The task is to pick from 15 films that contain gallium the one whose ionisation energy comes within 0.10 eV of 5.23 eV. Calculations with HSE06@PBE in GPAW are run for one candidate at a time. The crystal structures used here had been relaxed beforehand with another method, PBEsol.

We start from what earlier calculations have already established, namely the band gap of each candidate, given in the table that follows.

```
candidate        crystal structure                     film  band gap (eV)
GaAs(110)              zinc blende                   18.1 Å            1.4
NbGaO4(100)                  I-4m2                    7.6 Å            4.9
AlGa4N5(10-10)                   –  14 Å, Al at the surface            3.0
Ga3As2P(100)                 I-4m2                    4.0 Å            2.3
GaAgSeS(010)                    Cc                   12.3 Å            2.3
Al2GaSb3(11-20)                  –   9 Å, Sb at the surface            1.2
Al3Ga2P4N(010)                  Cm                    5.6 Å            1.5
Al2GaN3(010)                  Imm2                    4.7 Å            2.7
AlGa4As5(100)                 Imm2                    8.1 Å            1.6
LiGaO2(001)               P4_12_12                    6.4 Å            4.4
Al2GaP3(11-20)                P3m1                    3.9 Å            2.9
Ga2InN3(100)                Cmc2_1                    9.9 Å            2.3
GaAlP2(11-20)                 P3m1                    5.8 Å            1.8
Li2AlGaO4(010)                C2/m                    5.7 Å            4.7
GaInP2(11-20)                  R3m                    4.0 Å            2.5
```

For films that contain gallium, earlier results indicate that band gap and ionisation energy mostly rise together: those with a larger band gap tend to have a higher ionisation energy. We let this steer the search.

Beginning with Li2AlGaO4(010), we find 7.45 eV. The value lies above the target, so the next candidate should have a smaller band gap. We take GaAlP2(11-20), with 1.8 eV, and obtain 6.17 eV. Since the result is too high, we choose Al2GaSb3(11-20), whose band gap of 1.2 eV is smaller. The calculation gives 5.05 eV. If the last two results are joined by a straight line, the target falls at a band gap of about 1.3 eV. The remaining candidate closest to this is GaAs(110), with 1.4 eV, and we find 5.24 eV. We have therefore found the crystal we were looking for, after four runs in total.